We want to find, among 8 sheets that contain bismuth, one with an effective hole mass of 0.47 mₑ, give or take 0.10 mₑ. I calculate the effective hole mass with PBEsol in VASP for one candidate after the other.

We already have the minimum direct gap of each candidate from earlier calculations. I have listed them here:

| candidate | minimum direct gap (eV) |
|---|---|
| SrBiS2F | 0.78 |
| SrBiO2F | 1.41 |
| SrBiSe2F | 0.73 |
| GeSnBi4Se8 | 0.87 |
| Ta2BiPS4O4 | 2.42 |
| ZnBiSbTe4 | 0.81 |
| KBiCl4 | 2.86 |
| AgBiP2Se6 | 1.47 |

Among sheets that contain bismuth, a larger minimum direct gap has mostly gone with a larger effective hole mass in earlier results. That helped decide which candidate to try. Starting with Ta2BiPS4O4, the result was 2.59 mₑ. The result lies above the target. The next candidate was SrBiO2F, with a smaller minimum direct gap of 1.41 eV, and it gave 0.44 mₑ. Since that is close enough to 0.47 mₑ, this crystal is the one the search was meant to find, and the search ends after two runs.